**Tuning the longitudinal speed of sound of ZnO (wurtzite) through the biaxial strain in the (0001) plane**

This section searches for the biaxial strain in the (0001) plane at which ZnO (wurtzite) has a longitudinal speed of sound of 5.5 km/s, within 0.1 km/s. The runs use PBEsol in Quantum ESPRESSO. Results are available for 0, +1.5, +3 and +4.5 %, and nowhere in between.

At 0 %, the starting run gives 5.9 km/s. Starting from an end of the range produced a value that was too high, so all remaining candidates lie on one side. Next in line is +3 %, with a result of 5.7 km/s. Since the direction was right but the step too small, +4.5 % comes next, with 5.5 km/s. With the target of 5.5 km/s met within the tolerance, the search ends.